The task is to identify, from 10 crystals that contain aluminium, a crystal whose volume per atom equals 16.5 Å³ within 0.6 Å³. I proceed candidate by candidate, calculating the volume per atom with r2SCAN in the unnamed code.

I list here the mean atomic mass of the candidates, a quantity already available for all of them.

```
candidate   structure  mean atomic mass (u)
AlAg        CsCl type                    67
TiAl            P-3m1                    37
AlGaIn2S4       I-42m                    57
AlCu8          I4/mmm                    59
ScAl2GaN4      P4/mmm                    28
Y6Al2O          Fm-3m                    67
Al2CoO4        spinel                    25
YSc3AlN5          R3m                    32
AlB3As2P2        Fmm2                    34
Al4CoNi2Rh       Pmmm                    48
```

To choose among the candidates, I rely on a trend seen in earlier results for crystals that contain aluminium: where the mean atomic mass is higher, the volume per atom is mostly larger as well. The first candidate is YSc3AlN5, with a volume per atom of 11.4 Å³. Since the value falls short of the target, the next candidate should have a higher mean atomic mass. I chose Al4CoNi2Rh (48 u) and obtained 12.0 Å³. This is too low, so I turned to a crystal with a higher mean atomic mass: AlCu8, whose mean atomic mass is 59 u. It gives 11.7 Å³. Against the tendency I had assumed, AlCu8 moves the value away from the target. This shows that the mean atomic mass does not determine everything. The search continues. As the value is too low, I went on to AlAg, whose mean atomic mass of 67 u is higher. The calculation gives 16.4 Å³. This crystal is the one sought, and four runs were enough to find it.